Which biaxial strain in the (0001) plane gives Ga2SbAs (R3m) a volume per atom of 25.4 Å³, within 0.1 Å³? We address this with PBEsol calculations in VASP 6.6.1. Calculations are available only at -2.25, -1.5, -0.75 and 0 %.

At -1.5 %, the first calculation yields 25.0 Å³. The current result is too low. It is known that stretching a crystal usually gives it more volume. This points to 0 %, which yields 25.6 Å³. A linear estimate from the last two runs points to about -0.50 %. We run the closest available setting, -0.75 %. This yields 25.3 Å³. It matches 25.4 Å³ within the tolerance. The search ends after three runs.